**BN (zinc blende): matching a target band gap by varying the biaxial strain in the plane normal to [111]**

The question was at which biaxial strain in the plane normal to [111] the band gap of BN (zinc blende) reached 4.96 eV, within 0.01 eV. We answered it with r2SCAN calculations in the unnamed code. Runs were possible only at 0, +0.42, +0.83, +1.25, +1.67, +2.08 and +2.5 %.

The first run was at 0 %. It gave 5.00 eV. The first run had used the setting at one end of the range. Its result was too high. Only settings on one side were left. The next was +0.83 %. It gave 4.96 eV. The target was 4.96 eV, and this result fell within the tolerance. The search ended.